### A wanted Fermi velocity among crystals of the Cu3Au type

Here, 9 crystals of the Cu3Au type are candidates. One of them should have a Fermi velocity of 2.933 ×10⁵ m/s, within 0.200 ×10⁵ m/s. The candidates are calculated one by one with PBEsol, using GPAW.

Earlier work provides volume per atom for each candidate, as listed in the following table.

| candidate | volume per atom (Å³) |
|---|---|
| LuGa3 | 17.788 |
| PtRh3 | 13.969 |
| TaIr3 | 14.636 |
| YSn3 | 24.919 |
| Mg3Al | 20.580 |
| Zr3Ag | 20.400 |
| TaRh3 | 14.322 |
| Fe3W | 11.488 |
| CuW3 | 14.643 |

It has been found for crystals of the Cu3Au type that, where the volume per atom is larger, the Fermi velocity is mostly higher as well. This guides the search. The search begins with LuGa3. It gives 7.912 ×10⁵ m/s. Too high a value is found. Next comes PtRh3, whose volume per atom is smaller, at 13.969 Å³. The result is 4.100 ×10⁵ m/s. By a linear estimate, a volume per atom of about 12.800 Å³ is needed. The closest remaining candidate is Fe3W (11.488 Å³). The result is 3.037 ×10⁵ m/s. The target of 2.933 ×10⁵ m/s is met by this crystal. The search stops here.